We want to find, among 8 crystals of space group Pm that contain oxygen, one with a band gap of 1.20 eV give or take 0.10 eV. Each candidate is calculated in turn using Quantum ESPRESSO 7.5 with PBEsol.

Here is the volume per atom for each candidate, as found in earlier calculations.

```
candidate   volume per atom (Å³)
HfGeSn2O8                   13.1
Cs3RbAs4O8                  21.6
MgZn3O4                     11.8
ZrHfNb2O8                   10.9
TaNb2VO10                   13.4
BaSrTi2O6                   12.3
RbLiH2O2                    13.8
ZrHfNbGeO8                  11.2
```

The search draws on a trend seen in earlier results for crystals of space group Pm that contain oxygen: a larger volume per atom mostly comes with a larger band gap.

1. First up is RbLiH2O2. The calculation gives a band gap of 3.00 eV.
2. We need to come down, so we try ZrHfNb2O8, whose volume per atom of 10.9 Å³ is smaller. The calculation gives 0.00 eV.
3. A linear estimate from the last two results points to a volume per atom of roughly 12.1 Å³. We take BaSrTi2O6, at 12.3 Å³ the nearest one left, and obtain 2.01 eV.
4. A straight line through the last two results puts the target at a volume per atom of about 11.7 Å³. Of the candidates left, MgZn3O4 comes nearest with 11.8 Å³, and it gives 1.25 eV.

The result lies within the tolerance, which makes this crystal the answer.